Finding the pressure for a set lattice parameter c in Al2Ga6TeSe7 (P3m1)

This entry finds the pressure at which the lattice parameter c of Al2Ga6TeSe7 (P3m1) reaches 32.44 Å, within 0.10 Å. Calculations with r2SCAN+D3(BJ) in VASP supply each value. Runs are possible at 0, 2, 4 and 8 GPa only.

The first run, at 2 GPa, gives 31.38 Å.

The current value is too low. It is known that pressure usually shortens the lattice parameters. This points the search to 0 GPa, and the run there gives 32.48 Å. This lies within the tolerance, so the search stops here.